At what share of As replaced by Sb does the lattice parameter c of GaIn5As6 (Cm) reach 8.57 Å, to within 0.03 Å? We answer this with calculations using AM05 in SIESTA. We can carry out runs at 0, 16.7, 50, 83.3 and 100 % and at no other settings.

We begin at 16.7 % and obtain 8.70 Å. Too high, then. One point says nothing about direction, so we add a run at 0 % and obtain 8.59 Å. This result lies within the tolerance, which completes the search.